Median optical transition energy of SrBi2O6 (P-31m) as a function of strain along [11-20] under uniaxial stress

This search determines the strain along [11-20] under uniaxial stress that brings the median optical transition energy of SrBi2O6 (P-31m) to 8.94 eV (tolerance 0.01 eV). Each run is an r2SCAN (shifted to the G0W0@r2SCAN gap) calculation in VASP 6.6.1. Runs are available only at 0, +1, +2 and +3 %.

The first run, at 0 %, gives 9.00 eV. The first result, obtained at the outermost setting, exceeds the target. All remaining settings therefore lie in one direction, and the next run, with +1 %, gives 8.94 eV. The result matches the target of 8.94 eV within the tolerance, so the search stops after two runs.